FeSe (NiAs type): biaxial strain in the (0001) plane required for a target volume per atom

Search over the biaxial strain in the (0001) plane for FeSe (NiAs type), target volume per atom 16.704 Å³, tolerance 0.020 Å³. Method PET-OMat-S, program UPET. Runs can be set up at -1.5, -0.75, 0, +0.75 and +1.5 %. Intermediate settings are not possible.

Initial setting -1.5 %. Result: 16.592 Å³. With the value too low, -0.75 % is taken next, since stretching a crystal usually gives it more volume. Obtained: 16.596 Å³. Still short of the target. Next run further on, at 0 %: 16.702 Å³. The target was 16.704 Å³, and this result is within tolerance. Done.

The table gives every run in order of execution.

| strain (%) | volume per atom (Å³) |
|---|---|
| -1.5 | 16.592 |
| -0.75 | 16.596 |
| 0 | 16.702 |